### Search for a target effective electron mass among crystals that contain tellurium

The aim was to find which of 11 crystals that contain tellurium has an effective electron mass of 0.473 mₑ, within 0.030 mₑ. Candidates were calculated one after another using PBE in VASP. All structures were first relaxed with r2SCAN, a method other than the one used here.

The table below lists the band gap of each candidate, taken from earlier calculations.

| candidate | structure | band gap (eV) |
|---|---|---|
| Sc2GeTe2Se2 | I-4m2 | 0.4 |
| GeSnTeSe | R3m | 0.4 |
| Ba2WTeO8 | I-4 | 3.2 |
| MgTe2 | Pa-3 | 1.2 |
| Zn4Te3Se | I-42m | 1.2 |
| CaTe2 | Pa-3 | 1.8 |
| WPb2TeO8 | I-4 | 2.5 |
| Ca2WTeO8 | I-4 | 3.0 |
| CaMg3Te8 | R-3 | 1.3 |
| Sr2WTeO8 | I-4 | 3.1 |
| Zn2Pb3Te4Se | C2/m | 0.4 |

The search is guided by a trend seen in earlier results for crystals that contain tellurium. In these, a larger band gap is mostly accompanied by a larger effective electron mass. We started with WPb2TeO8, which gave 1.415 mₑ. The value was too high. The next candidate, Sc2GeTe2Se2, has a smaller band gap of 0.4 eV, and it gave 0.480 mₑ. It is therefore the crystal that was looked for. The search required two runs.